Target: a maximum zone-centre phonon frequency without LO shift of 1004.5 cm⁻¹, within 20.0 cm⁻¹, among 12 crystals that contain zinc. Each candidate is calculated in turn with PET-OMAD-S+D3(BJ) in UPET 0.3.1. The table below lists the volume per atom of each candidate, taken from earlier calculations.

| candidate | structure | volume per atom (Å³) |
|---|---|---|
| MgZn2SeS2 | P3m1 | 20.7 |
| Mg2ZnCdS4 | P3m1 | 21.6 |
| Zn2BrN | P3m1 | 16.8 |
| Mg3ZnS4 | Pm-3m | 16.4 |
| ZnCd3Se4 | Cm | 25.8 |
| MgZn5Te3Se3 | P3m1 | 25.0 |
| Zn2CdHg2Te5 | Imm2 | 30.6 |
| Zn4Te3Se | Pmm2 | 25.6 |
| MgZn5Te3S3 | P3m1 | 23.3 |
| Zn2NCl | R3m | 15.7 |
| ZnSiN2 | P3m1 | 10.3 |
| MgZnSe2 | R3m | 23.4 |

For crystals that contain zinc, earlier results link a larger volume per atom to a lower maximum zone-centre phonon frequency without LO shift in most cases. The choice of candidates follows that trend.

MgZn5Te3Se3 was calculated first and gives 328.0 cm⁻¹. Too low. Moving to a smaller volume per atom, the next candidate is Zn2NCl (15.7 Å³), which gives 608.1 cm⁻¹. Next, ZnSiN2, picked for its smaller volume per atom of 10.3 Å³ because the last value was too low. It returns 1017.0 cm⁻¹. This is the crystal the search was looking for, so it ends here.